### Screening crystals that contain zirconium for a given bulk modulus

Which of 12 crystals that contain zirconium has a bulk modulus of 157.73 GPa, within 7.00 GPa? The bulk modulus is calculated for one candidate at a time with PET-OMAD-S in UPET.

For each candidate, the formation energy is already known from previous calculations:

| candidate | structure | formation energy (eV/atom) |
|---|---|---|
| ZrPtSi | Pnma | −1.236 |
| ZrTaGe2 | R-3m | −0.450 |
| ZrTiSi2 | P-6m2 | −0.706 |
| ZrTiCu2 | Amm2 | −0.078 |
| Zr2Ta2CN | P3m1 | −0.916 |
| ZrTa2Nb2N5 | I4/mmm | −1.311 |
| Zr2TiN3 | Immm | −1.921 |
| ZrNbN2 | P-3m1 | −1.571 |
| ZrIrSi3 | I4mm | −0.623 |
| ZrTi2W3N6 | P3m1 | −1.025 |
| ZrSiCN | P4/mmm | −0.463 |
| Zr2HfAlN | Cmcm | −1.067 |

Earlier results for crystals that contain zirconium show that those with a higher formation energy mostly have a lower bulk modulus. This guides the choice among the candidates. The calculation for ZrTaGe2, the first candidate, gives 137.48 GPa. To raise the result, we choose ZrIrSi3, whose formation energy of −0.623 eV/atom is lower. The calculation gives 159.08 GPa. This crystal is therefore the one sought, and the search ends after two runs.